Finding the wanted ionisation energy among films with (11-20) faces

Goal: among 13 films with (11-20) faces, one with an ionisation energy of 5.16 eV, within 0.06 eV. The ionisation energy is calculated per candidate with PBEsol in CP2K 2026.2. The geometries used here come from earlier relaxations with r2SCAN.

Previous calculations provide the band gap of each candidate. The table lists them.

| candidate | crystal structure | film | band gap (eV) |
|---|---|---|---|
| Si5Sn(11-20) | P3m1 | 8.0 Å, H-capped | 1.16 |
| Al2In3As3P2(11-20) | R3m | 6.2 Å | 0.57 |
| Ga2BAs3(11-20) | P3m1 | 7.7 Å | 0.70 |
| BaSrO2(11-20) | P-6m2 | 5.5 Å | 0.93 |
| AlAs(11-20) | wurtzite | 18.0 Å | 1.45 |
| SnPb2Se3(11-20) | P-3m1 | 4.3 Å | 1.23 |
| LaAlO3(11-20) | R-3c | 5.4 Å | 3.69 |
| Al2PN(11-20) | R3m | 3.5 Å | 2.67 |
| BaMgC2O6(11-20) | R-3m | 10.1 Å | 3.79 |
| Si3Sn(11-20) | P3m1 | 4.0 Å, H-capped | 2.77 |
| In3P2N(11-20) | P3m1 | 3.9 Å | 1.62 |
| MgHfIn2O6(11-20) | P-3m1 | 5.2 Å | 1.74 |
| LiBC(11-20) | P6_3/mmc | 6.9 Å | 1.03 |

For films with (11-20) faces, earlier results link a larger band gap to a higher ionisation energy in most cases. The choice of candidates follows this rule.

We start with BaMgC2O6(11-20) and obtain an ionisation energy of 6.64 eV. Since the value is above the target, the next choice is Al2PN(11-20), whose band gap is smaller at 2.67 eV. The result is 6.09 eV. A straight line through the last two results puts the target at a band gap of about 0.78 eV. Of those left, Ga2BAs3(11-20) comes nearest (0.70 eV), and it gives 4.95 eV. The last two results, joined by a straight line, point to a band gap near 1.06 eV. Running LiBC(11-20), whose band gap of 1.03 eV is the nearest among those left, gives 4.63 eV. The rule of thumb fails for LiBC(11-20), whose result moved away from the target. Since the band gap is not the only factor, we keep searching. Since the value is below the target, the next choice is AlAs(11-20), whose band gap is larger at 1.45 eV. The result is 5.17 eV. This is the crystal the search was looking for.